### A search over the biaxial strain in the (0001) plane for the volume per atom of ZrHf (WC type)

This section determines the biaxial strain in the (0001) plane for which ZrHf (WC type) attains a volume per atom of 22.39 Å³, to within 0.05 Å³, using PBEsol calculations in VASP. Runs can be carried out only at 0, +1, +2 and +3 %, so the answer has to be found among these settings.

Starting at 0 %, the calculation returns 22.01 Å³. Stretching a crystal usually gives it more volume, as is known from physics. With the current value too low, this fixes the side on which the next setting lies, and +1 % was therefore run. Its result was 22.28 Å³. The last step went in the right direction but not far enough, so the next run is made further on, at +2 %. It gives 22.55 Å³. The closest result is that of +1 %, with 22.28 Å³. It belongs to one of the two neighbouring settings +1 % and +2 %, whose results enclose the target of 22.39 Å³ without either falling within the tolerance. A straight line between them reaches the target at about +1.4 %.